The question here is simple: which biaxial strain in the (001) plane gives WO3 (ReO3 type) a mean nearest-neighbour distance of 1.900 Å, to within 0.001 Å? We answer it step by step with PBEsol calculations in CP2K. Only the following settings are available for the runs: 0, +0.8, +1.6 and +2.4 %.

At 0 %, the first run comes out at 1.894 Å. With the value currently too low, we can use the fact that stretching a crystal usually moves its atoms apart. This points us to +1.6 %, which gives 1.907 Å.

Fitting a straight line to the last two runs puts the target at about +0.74 %. Running at the nearest available setting, +0.8 %, we obtain 1.900 Å. This lies within the tolerance, so the search is finished after three runs.